## Finding the shear strain between [110] and [001] at which CaO (rock salt) reaches a chosen minimum direct gap

Using Quantum ESPRESSO and HSE06, we look for the shear strain between [110] and [001] at which the calculated minimum direct gap of CaO (rock salt) equals 5.63 eV, allowing a deviation of 0.01 eV. All calculations start from structures that were relaxed with r2SCAN in a previous step. The set of possible settings is fixed: runs can be made at 0, +1.5, +3 and +4.5 %, but not at any other value.

At 0 %, where we start, the calculation gives 5.68 eV.

Since the first run already sat at an end of the range and came out too high, the search can only move the other way. +3 % gives 5.63 eV.

Since the value now falls within the tolerance, no further runs are needed, and the search finishes after two runs.